Biaxial strain in the (100) plane required for a target density of Ba3ZrTi2O9 (Cmm2)

Calculations with r2SCAN in VASP determine the biaxial strain in the (100) plane at which the density of Ba3ZrTi2O9 (Cmm2) comes to 5.95 g/cm³, within 0.01 g/cm³. Runs can be performed at -0.8, 0, +0.8 and +1.6 % and at no other setting.

The first run, at +1.6 %, gives 5.89 g/cm³.
The value so far is too low. Since stretching a crystal usually lowers its density, the next setting is 0 %, which gives 6.03 g/cm³.
A straight line through the last two runs reaches the target at about +0.91 %. The nearest available setting, +0.8 %, gives 5.96 g/cm³.
The result is within the tolerance, so the search stops here, after three runs.